The target is an ionisation energy of 6.1 eV, within 0.1 eV. The candidates are 14 films with (001) faces. They are calculated one after the other with HSE06 in VASP. All structures come from an earlier relaxation with PBEsol. For each candidate, the band gap is known from earlier calculations. The table shows these values.

| candidate | crystal structure | film | band gap (eV) |
|---|---|---|---|
| TiO2(001) | – | 14 Å, O at the surface | 4.1 |
| SiSn(001) | Pmma | 18.1 Å, H-capped | 0.6 |
| TeO2(001) | P4_32_12 | 9.3 Å | 3.7 |
| Na2AgCl3(001) | – | 8 Å, Na at the surface | 3.5 |
| HfTiO4(001) | P2/c | 10.1 Å | 3.7 |
| Ba2PbSe3(001) | – | 9 Å, Ba at the surface | 1.8 |
| Ti3S2O4(001) | – | 7 Å, S at the surface | 2.1 |
| Ag2Te(001) | P2_1/c | 3.8 Å | 0.5 |
| CaTiO3(001) | Pnma | 8.0 Å | 3.8 |
| PtSnS(001) | P2_13 | 9.2 Å | 1.1 |
| NaTaO3(001) | Pnma | 8.2 Å | 3.8 |
| LiAlO2(001) | P4_12_12 | 7.8 Å | 5.4 |
| HfO2(001) | P2_1/c | 10.3 Å | 5.3 |
| CdSb(001) | Pbca | 4.3 Å | 1.5 |

Among films with (001) faces, those with a larger band gap mostly have a higher ionisation energy. We use this trend to choose the next candidate.

For the first candidate, Na2AgCl3(001), the ionisation energy is 5.7 eV.

Too low. Next comes TiO2(001), whose band gap is larger at 4.1 eV. Its result is 7.6 eV.

Too high. Next comes TeO2(001), whose band gap is smaller at 3.7 eV. Its result is 6.1 eV.

This crystal meets the target. No further candidates are needed.